# Finding the biaxial strain in the (001) plane at which Sn (diamond) reaches a target volume per atom

We sought the biaxial strain in the (001) plane at which the volume per atom of Sn (diamond) reaches 34.641 Å³, within 0.020 Å³, using GFN1-xTB calculations in tblite 0.8.0. Only the settings -1, -0.5, 0, +0.5 and +1 % are accessible in the present set of runs.

The first run, at 0 %, gives 34.434 Å³. At this stage the result was too low. It is known that stretching a crystal usually gives it more volume, so +0.5 % was chosen next, giving 34.539 Å³. At +1 %, the setting closest to the linear estimate of +0.99 %, the result is 34.651 Å³. No further settings were tried, as this value falls within the tolerance. The search thus required three runs.

All calculations from this search appear in the following table, in the order in which they were run.

| strain (%) | volume per atom (Å³) |
|---|---|
| 0 | 34.434 |
| 0.5 | 34.539 |
| 1 | 34.651 |